The task: find the shear strain between [001] and [100] at which the minimum direct gap of ScAl2GaN4 (P-42m) comes to 5.405 eV, within 0.009 eV. The runs use PBE0 in PySCF. All structures come from an earlier relaxation with PBEsol. Only a limited set of settings is available. It consists of 0, +0.75, +1.5 and +2.25 %.

Run one is at 0 %. It yields 5.483 eV. Because the first run sat at the end of the range and came out too high, only one side can be searched. +1.5 % is tried next. It yields 5.424 eV. Next comes a linear estimate. The last two runs point to about +1.98 %. At +2.25 %, the closest setting, the result is 5.378 eV. The search ends without a match. Settings +1.5 % and +2.25 % are neighbours, and 5.405 eV falls between their results. Both miss the tolerance. Of the two, +1.5 % comes closest at 5.424 eV. Linear interpolation puts the target near +1.81 %.

The next table collects the runs described above. Their order is the order in which they were made.

\begin{tabular}{lr}
\hline
strain (\%) & minimum direct gap (eV) \\
\hline
0 & 5.483 \\
1.5 & 5.424 \\
2.25 & 5.378 \\
\hline
\end{tabular}